At what strain along [100] under uniaxial stress does the density of CoCu3 (Cmmm) reach 9.203 g/cm³, within 0.005 g/cm³? To be settled by PBEsol calculations in GPAW. We are restricted to 0, +1, +2 and +3 %. Any other setting cannot be run.

The first calculation, at 0 %, comes out at 9.300 g/cm³. +2 % next, because the value is too high and stretching a crystal usually lowers its density. Result: 9.235 g/cm³. The last two runs, joined by a straight line, meet the target at roughly +3.0 %. Using +3 %, the nearest available, gives 9.206 g/cm³. That meets the target of 9.203 g/cm³ within tolerance. No further runs needed.